Among 12 crystals that contain oxygen, the target is a minimum direct gap of 4.668 eV to within 0.100 eV. Calculations use r2SCAN in the unnamed plane-wave code and treat one candidate at a time.

The candidates and their formation energies, as obtained in earlier calculations, are as follows.

```json
[
  {"candidate": "Zr3SiO8 (Pmmm)", "formation energy (eV/atom)": -3.095},
  {"candidate": "MgHfAl2O6 (P-3m1)", "formation energy (eV/atom)": -3.171},
  {"candidate": "ZrAl2PbO6 (P4/mmm)", "formation energy (eV/atom)": -2.758},
  {"candidate": "Sr2Ca2Sb2O (Imm2)", "formation energy (eV/atom)": -1.821},
  {"candidate": "SrAg2O2 (I4_1/amd)", "formation energy (eV/atom)": -1.284},
  {"candidate": "Ga2SiGeO7 (Cm)", "formation energy (eV/atom)": -2.213},
  {"candidate": "TaNbO5 (Cmmm)", "formation energy (eV/atom)": -2.817},
  {"candidate": "Al2SiGeO7 (Cm)", "formation energy (eV/atom)": -2.770},
  {"candidate": "YScO3 (cubic perovskite)", "formation energy (eV/atom)": -3.374},
  {"candidate": "Ca3Ta2O8 (R-3m)", "formation energy (eV/atom)": -3.181},
  {"candidate": "Sc2TaNbO8 (P2)", "formation energy (eV/atom)": -3.427},
  {"candidate": "La2ScAlO6 (R3)", "formation energy (eV/atom)": -3.446}
]
```

Within crystals that contain oxygen, earlier results link a higher formation energy to a smaller minimum direct gap in most cases. Candidates are chosen with this in mind. The first candidate is YScO3, with a minimum direct gap of 2.871 eV. Too low. Next is La2ScAlO6, whose formation energy is lower at -3.446 eV/atom. Result: 4.613 eV. This crystal fits the requirement within the tolerance, which completes the search after two runs.